Search over strain along [110] under uniaxial stress for a target volume per atom of SiGe (I-4m2)

For SiGe (I-4m2), the strain along [110] under uniaxial stress was sought at which the volume per atom equalled 21.400 Å³ to within 0.010 Å³. The volume per atom was calculated with PBEsol using VASP 6.6.1. The calculations were restricted to 0, +1, +2 and +3 %, and no other settings were available.

A first calculation was carried out at 0 % and gave 21.306 Å³.

The current value was too low, and because stretching a crystal usually gives it more volume, the search turned to the side this implied. At +1 % the result was 21.398 Å³.

The value was within the tolerance, so the search concluded after two runs.